# Finding the pressure that gives InAsO4 (Cmmm) a target lattice parameter c

Using PBE in the unnamed plane-wave code, we looked for the pressure at which the lattice parameter c of InAsO4 (Cmmm) equals 3.0237 Å to within 0.0020 Å. Because runs can only be done at 0, 2.5, 5 and 10 GPa, the question has to be settled at one of these settings.

A first run at 0 GPa comes out at 3.0634 Å. Our current value is too high. Physics points the way here: pressure usually shortens the lattice parameters. Following that, we moved to 5 GPa and obtained 3.0430 Å. The linear estimate from the last two runs is about 9.7 GPa. The closest setting we can use is 10 GPa, which yields 3.0238 Å. With that, the result sits within the tolerance of the target, and the search closes after three runs.

The table below lists every run described above, in the order they were carried out.

```
pressure (GPa)   c (Å)
0               3.0634
5               3.0430
10              3.0238
```